### A wanted ionisation energy and where to find it among films with (11-20) faces that contain oxygen

Using PBEsol in Quantum ESPRESSO 7.5, we calculate the ionisation energy of 15 films with (11-20) faces that contain oxygen one at a time until we find one that reaches 6.82 eV within 0.10 eV.

The table below gives the mean nearest-neighbour distance of every candidate, taken from earlier calculations.

```
candidate	crystal structure	film	mean nearest-neighbour distance (Å)
ZnCdO2(11-20)	R3m	10.1 Å	1.98
SrMoSnO6(11-20)	P312	8.0 Å	1.93
Y2ScAlO6(11-20)	R-3	10.9 Å	1.97
CaSb2O6(11-20)	P-31m	10.5 Å	2.00
Na2TaNbO6(11-20)	R-3	5.5 Å	1.95
LaAgO2(11-20)	R-3m	5.7 Å	2.08
YAlO3(11-20)	R-3c	10.5 Å	1.93
NaNbO3(11-20)	R3c	11.0 Å	1.97
BaHfO2(11-20)	R3m	5.5 Å	2.07
In2CO(11-20)	P-6m2	3.9 Å	2.14
La3YO6(11-20)	P3m1	5.8 Å	2.22
TiZnO3(11-20)	R-3	5.1 Å	1.88
MgZn2O3(11-20)	P3m1	6.5 Å	1.90
InCuO2(11-20)	P6_3/mmc	5.0 Å	1.88
TiO2(11-20)	P6_222	6.7 Å	1.81
```

For films with (11-20) faces that contain oxygen, earlier results suggest that the mean nearest-neighbour distance and the ionisation energy tend to move in opposite directions: a larger mean nearest-neighbour distance mostly comes with a lower ionisation energy. This helps us choose among the candidates.

For the first candidate, InCuO2(11-20), the ionisation energy comes to 4.62 eV.

To raise the result, a candidate with a smaller mean nearest-neighbour distance is selected: TiO2(11-20) (1.81 Å), giving 6.88 eV.

The result lies close enough to the target of 6.82 eV, and this crystal is therefore the one sought.